### Which of the crystals of three elements has the density we are after?

We are looking for a crystal with a density of 3.63 g/cm³, within 0.30 g/cm³, among 9 crystals of three elements. The density of each candidate is calculated with MACE-MPA-0 in MACE, one by one.

The mean atomic mass of every candidate is already known:

| candidate | mean atomic mass (u) |
|---|---|
| TiSi5N8 (I-4) | 21.5 |
| CeGaO3 (cubic perovskite) | 51.6 |
| Cd3SeS2 (I-4m2) | 80.1 |
| Pt4Si3Ge (R3m) | 117.2 |
| Ni3Au2Sn2 (C2/m) | 115.3 |
| K2PdF4 (I4/mmm) | 37.2 |
| Cr2MoGe6 (C222) | 70.6 |
| PdAs2O6 (P-31m) | 39.1 |
| MnMo2B2 (P4/mbm) | 53.7 |

Earlier results for crystals of three elements offer a useful guide: those with a higher mean atomic mass mostly have a higher density as well.

Our first calculation, for PdAs2O6, gives 5.86 g/cm³. The result is above the target, so we turn to a crystal with a lower mean atomic mass, namely TiSi5N8 (21.5 u), which gives 3.46 g/cm³. The answer is TiSi5N8, at 3.46 g/cm³, found in two runs.